For ZnSe (zinc blende), we look for the pressure that brings the lattice parameter a to 5.637 Å, allowing a tolerance of 0.003 Å. Each run is a calculation with Stillinger-Weber in LAMMPS. It is worth stating the constraint explicitly: the only settings available for runs are 0, 0.5, 1 and 2 GPa.

The first run, at 0 GPa, gives 5.669 Å. The value so far is too high. Since pressure usually shortens the lattice parameters, the next setting should lie on the side this indicates, and so we take 0.5 GPa, which gives 5.654 Å. From a linear estimate based on the last two runs, the target should lie near 1.07 GPa. The run at 1 GPa, as close as the settings allow, gives 5.639 Å. The result is close enough to the target of 5.637 Å, and no further runs are needed.